Which isotropic strain yields a minimum direct gap of 1.98 eV (within 0.01 eV) for CeO2 (fluorite)? We answer with PBE calculations in the unnamed plane-wave code. The set of possible settings consists of -1.96, -0.67, 0, +0.34 and +4.1 % and nothing in between.

A first run at -0.67 % returns 2.04 eV.

That is too high, and one run does not show which way to go, so we try +0.34 %. It gives 1.94 eV.

The linear estimate from the last two runs points to about -0.06 %. We run at 0 %, the closest available setting, and obtain 1.97 eV.

That is close enough to the target 1.98 eV, and the search ends. It takes three runs in total.

Below, the runs appear in the order in which we perform them.

| strain (%) | minimum direct gap (eV) |
|---|---|
| -0.67 | 2.04 |
| 0.34 | 1.94 |
| 0 | 1.97 |